ZnSnSeC (I2_12_12_1): strain along [010] under uniaxial stress for a specified transverse strain

Task: find the strain along [010] under uniaxial stress at which the transverse strain of ZnSnSeC (I2_12_12_1) reaches 0.28 %, within 0.06 %. Calculations with PBE in GPAW answer this. Permitted settings for the runs are -1.5, -0.75, +0.75 and +1.5 %. Intermediate values are not available.

The first run, at +1.5 %, gives -0.55 %.

A crystal that is stretched in one direction usually shrinks across it. As the value is too low, -0.75 % is the next setting to try. It gives 0.28 %.

The search ends at -0.75 %: 0.28 % meets 0.28 %, after two runs.